The aim was to find the biaxial strain in the (0001) plane that brings the density of Mg (hcp) to 1.82 g/cm³, within 0.01 g/cm³. I calculated it with r2SCAN in the unnamed plane-wave code. I can only run the calculation at the following settings: -3, -1.5, 0, +1.5 and +3 %.

At -3 %, the first run gives 1.85 g/cm³.

The current value is too high. From physics, stretching a crystal usually lowers its density. The next setting is therefore -1.5 %, and there the value is 1.82 g/cm³. I accepted this value, since it lies within the tolerance, and made no further runs.